## Locating a prescribed maximum zone-centre phonon frequency without LO shift among crystals that contain chlorine

A search was undertaken among 10 crystals that contain chlorine for a maximum zone-centre phonon frequency without LO shift of 180 cm⁻¹, within 4 cm⁻¹. Candidates are treated individually, with PBE in VASP 6.6.1.

The table below records the bulk modulus of the candidates, taken from earlier calculations.

```
candidate          bulk modulus (GPa)
CsTlCl2 (P-3m1)                 14.90
Li2ClF (P4/mmm)                 41.28
Ag3Br2Cl (P-3m1)                39.92
NaAgCl2 (R-3m)                  31.25
CsRbICl (P4mm)                   8.55
Na3Ag2Cl5 (R-3m)                30.10
Na4BrCl3 (I4/mmm)               23.04
Na4Br3Cl (Pm-3m)                20.85
Na6BrCl5 (Cmmm)                 23.40
Cs3Br2Cl (P-6m2)                10.69
```

The choice among the candidates draws on earlier results for crystals that contain chlorine, in which those with a higher bulk modulus mostly also have a higher maximum zone-centre phonon frequency without LO shift.

The first candidate is Na3Ag2Cl5, whose maximum zone-centre phonon frequency without LO shift comes out as 232 cm⁻¹. Since the value exceeds the target, the next candidate was chosen with a lower bulk modulus. This is Na6BrCl5, at 23.40 GPa, and the result was 191 cm⁻¹. The last two results, taken on a straight line, point to a bulk modulus of approximately 21.60 GPa. This is best matched among the remaining crystals by Na4Br3Cl, with 20.85 GPa. The result was 153 cm⁻¹. A straight line through the last two results places the target at a bulk modulus of about 22.66 GPa. Of the remaining candidates, Na4BrCl3 comes nearest, at 23.04 GPa, and it gave 182 cm⁻¹. As this agrees with the target of 180 cm⁻¹, the crystal in question is the one sought, found after four runs.